Adjusting pressure to reach a target band gap in NaRhS2O8 (C2/m)

For NaRhS2O8 (C2/m), we look for the pressure that gives a band gap of 1.55 eV within 0.03 eV. The band gap is calculated with PBEsol, using the unnamed code. Only the following settings can be used in a run: -2, -1, 0, 3, 7, 15, 30 and 50 GPa.

Run 1 is at 50 GPa and gives 1.94 eV. The result of the first run, made at the edge of the range of settings, was above the target. This leaves settings on one side only. Of these, 3 GPa is run next, with the result 1.41 eV. A straight line through the last two runs reaches the target at about 15.4 GPa. The nearest available setting is 15 GPa, and it gives 1.56 eV. This lies within the tolerance around the target, and the search is complete after three runs.